This section determines the strain along [11-20] under uniaxial stress that gives W3MoSe6S2 (P3m1) a transverse strain of 0.24 %, within 0.05 %, from PET-OMat-S+D3(BJ) calculations in UPET. The available settings are limited to -2.4, -1.2, +1.2 and +2.4 %.

The first run, at +2.4 %, gives -0.52 %. We know that a crystal that is stretched in one direction usually shrinks across it. As the present value is too low, the search continues with -1.2 % and obtains 0.25 %. The search therefore ends after two runs, since the result falls within the tolerance. By interpolation, the value would equal 0.24 % at approximately -1.15 %.